This search asks which of 12 films that contain nitrogen has an ionisation energy of 3.83 eV, within 0.09 eV. We calculate the ionisation energy with r2SCAN+D3(BJ)-ATM in the unnamed plane-wave code, one candidate at a time.

The following table lists the band gap for each candidate, taken from earlier calculations.

```
candidate,crystal structure,film,band gap (eV)
Al2GaInN4(100),I-4,6.8 Å,0.44
SiGeN2O(001),P2_1,4.8 Å,2.91
MgGeN2(100),Pna2_1,13.8 Å,1.82
YSc4AlN6(110),–,"9 Å, Al at the surface",0.68
Sc4InN5(110),I4/mmm,6.8 Å,1.37
YSc4InN6(110),–,"9 Å, In at the surface",0.87
Sc3AlN4(11-20),R-3m,7.7 Å,0.55
ScN(001),rock salt,20.3 Å,0.29
Hf2CN4(10-11),P-3m1,11.3 Å,3.06
Ca2NCl(11-20),R-3m,5.4 Å,0.94
ScInN2(110),P4/mmm,9.2 Å,0.40
CsCSN(100),Pnma,12.3 Å,4.88
```

The search draws on a trend from earlier results: films that contain nitrogen with a larger band gap mostly have a higher ionisation energy. The search begins with Sc4InN5(110), which gives 3.93 eV. The result exceeds the target. We pick YSc4InN6(110), with a smaller band gap of 0.87 eV, and obtain 4.24 eV. The rule of thumb fails for YSc4InN6(110), whose result moves away from the target. Other factors besides the band gap matter. Since the value is too high, we move to a smaller band gap and calculate ScInN2(110) (0.40 eV), which yields 3.86 eV. This is the crystal the search looks for, so the search stops.